**Search of elemental crystals for a specified value of bulk modulus**

From a set of 11 elemental crystals, a crystal with a bulk modulus of 88.58 GPa is sought, with a tolerance of 4.00 GPa. The bulk modulus is computed for one candidate at a time using r2SCAN+D4 in VASP.

The following table gives the mean nearest-neighbour distance of each candidate, taken from previous calculations.

| candidate | mean nearest-neighbour distance (Å) |
|---|---|
| Sb (bcc) | 3.247 |
| K (fcc) | 4.749 |
| Bi (Pm-3m) | 3.241 |
| Ca (fcc) | 3.926 |
| Ba (bcc) | 4.380 |
| S (Pm-3m) | 2.559 |
| Se (Pm-3m) | 2.800 |
| Si (Pm-3m) | 2.516 |
| Mg (fcc) | 3.170 |
| Al (fcc) | 2.809 |
| As (Pm-3m) | 2.693 |

Earlier results for elemental crystals show that those with a larger mean nearest-neighbour distance mostly have a lower bulk modulus. This relation is used to guide the choice of candidates.

Mg is taken as the first candidate. The calculated bulk modulus is 39.44 GPa. Being below the target, this result points to a crystal with a smaller mean nearest-neighbour distance. Si, whose mean nearest-neighbour distance is 2.516 Å, gives 107.20 GPa. A straight line through the last two results places the target at a mean nearest-neighbour distance of about 2.696 Å. Of the remaining candidates, As comes closest, at 2.693 Å, and gives 87.51 GPa. With this result the search is complete after three runs. The crystal matches 88.58 GPa within the tolerance.